Problem: which of 9 crystals that contain cadmium has an effective hole mass of 0.151 mₑ, within 0.007 mₑ? The effective hole mass is calculated for one candidate at a time with GLLB-SC in GPAW. The crystal structures used here had previously been relaxed with LDA.

Earlier calculations give the following values of band gap for the candidates.

```
candidate           band gap (eV)
MgZn3Cd2Se6 (P31m)          2.314
CdPbTeSe (P3m1)             1.208
Be3CdSe3S (R3m)             4.245
Cd6Hg2Te6SeS (R3m)          0.866
Zn5CdTe6 (C222)             0.983
Zn5CdTeSe3S2 (Cm)           1.594
Zn5CdSe3S3 (Cm)             2.320
Zn5CdHg2S8 (Pm)             2.181
Mg2Zn3CdSe6 (P31m)          2.777
```

Earlier results for crystals that contain cadmium show that those with a larger band gap mostly have a larger effective hole mass. This guides the choice of the next candidate.

A first calculation on Zn5CdTe6 returns 0.275 mₑ.

To bring the value down, Cd6Hg2Te6SeS is calculated (band gap 0.866 eV, smaller): 0.156 mₑ.

That result matches the target of 0.151 mₑ, and the search stops after two runs.